### The Young's modulus of Si5SnC6 (Cm) as a function of share of Si replaced by Ge

This section follows a search for the share of Si replaced by Ge at which the Young's modulus of Si5SnC6 (Cm) equals 337 GPa within 2 GPa, using PET-OMAD-S in UPET. The calculations can only be run at the following settings: 0, 20, 60, 80 and 100 %.

We start at 0 % and obtain 346 GPa. Since the first run, made at the end of the range, gave a value that was too high, every setting that could lower it lies on the same side. We take 60 % next and find 317 GPa. Drawing a straight line through the last two results, we expect the target near 19 %. We run the closest available setting, 20 %, and obtain 337 GPa. With this value inside the tolerance, the search is complete after three runs.